## Sc2AlIn3N6 (P1): reaching a target lattice parameter a by varying the pressure

The question here is at which pressure the lattice parameter a of Sc2AlIn3N6 (P1) reaches 5.9583 Å, within 0.0050 Å. Calculations with PBE in VASP 6.6.1 answer it. Since the calculations can only be done at 0, 2.5, 5 and 7.5 GPa, the question really comes down to which of these settings gets closest.

The first run, at 2.5 GPa, gives 5.9859 Å. The current result is too high, and pressure usually shortens the lattice parameters. Putting those two together, the next setting to try was 7.5 GPa. It gave 5.9271 Å.

If the value changed linearly, the target would be reached near 4.8 GPa. So the next run is at 5 GPa, the nearest setting available, giving 5.9553 Å. So 5 GPa does it, with 5.9553 Å against a target of 5.9583 Å. In total the search needed three runs.